### A target density among crystals that contain silicon

I look for a density of 4.2 g/cm³, within 0.2 g/cm³, among 10 crystals that contain silicon. The calculations are done with PBE in VASP, one crystal at a time.

Each candidate comes with a known mean atomic mass, given in this table.

| candidate | structure | mean atomic mass (u) |
|---|---|---|
| Si3Ge3N8 | P-6 | 29.6 |
| Ti2VSi6 | Fmmm | 35.0 |
| Co2NiMoSi8 | R3m | 41.4 |
| TiTa3Si4 | Fmmm | 87.9 |
| SiGePbS6 | P2 | 55.6 |
| Pt7IrSi8 | Pm | 111.4 |
| Si3SnO8 | Imm2 | 27.6 |
| Ni3IrSi2 | P-3m1 | 70.7 |
| Hf2TiTaSi4 | Pmm2 | 87.3 |
| Ti3TaSi4 | Pm | 54.6 |

For crystals that contain silicon, I know from earlier results that the density mostly rises with the mean atomic mass. Where I need a higher density, I pick a candidate whose mean atomic mass is higher.

1. The first candidate is Ti3TaSi4. It gives 6.0 g/cm³.
2. Since the value lies above the target, I choose a crystal with a lower mean atomic mass. This is Ti2VSi6 (35.0 u), which gives 4.2 g/cm³.

This is close enough to the target of 4.2 g/cm³, so I stop here with this crystal after two runs.